### Matching a wanted elastic constant C12 within crystals that contain calcium

Among 12 crystals that contain calcium, the workflow searches for one with an elastic constant C12 of 171.67 GPa within 3.00 GPa. The elastic constant C12 is obtained from r2SCAN calculations in the unnamed plane-wave code, one candidate at a time. Previous calculations have determined the mean nearest-neighbour distance of each candidate. These values are collected in the table below.

| candidate | mean nearest-neighbour distance (Å) |
|---|---|
| CaPd5 (P6/mmm) | 2.729 |
| CaNbO3 (cubic perovskite) | 2.164 |
| Ca2ScBiO6 (R-3) | 2.134 |
| CaCdGeP2 (P6_3mc) | 2.588 |
| CaMgHf2P4 (P4/mmm) | 2.667 |
| CaCoNiSi2 (I-4m2) | 2.427 |
| Ca6SiBiN2 (Fm-3m) | 2.616 |
| CaSiO3 (cubic perovskite) | 1.933 |
| Ca2Ge (antifluorite) | 3.106 |
| CaTiO3 (cubic perovskite) | 2.085 |
| Ca3MgO4 (P4/mmm) | 2.235 |
| Ca6SiSnN2 (Fm-3m) | 2.618 |

Among crystals that contain calcium, a larger mean nearest-neighbour distance has mostly gone with a lower elastic constant C12 in earlier results. This trend guides the choice of candidates.

1. The first calculation is for CaCdGeP2. Its elastic constant C12 comes out as 32.77 GPa.
2. The result is below the target. The search therefore moves to a crystal with a smaller mean nearest-neighbour distance, CaSiO3 (1.933 Å), which gives 169.86 GPa.

With this result inside the tolerance, the crystal is identified, and the workflow stops after two runs.